Question: at which share of Ti replaced by Hf does the band gap of Y2Ti2O7 (Fd-3m) reach 4.008 eV, within 0.060 eV? The answer is obtained from mBJ calculations in VASP. Structures: relaxed with PBEsol prior to the calculations reported here. Calculations are available only at 0, 50, 75 and 100 %.

Starting at 75 %, the value obtained is 4.189 eV. The result lies above the target. To find out which way the value moves, a run at 50 % is made, giving 4.044 eV. This meets the target within the tolerance. No further runs were made.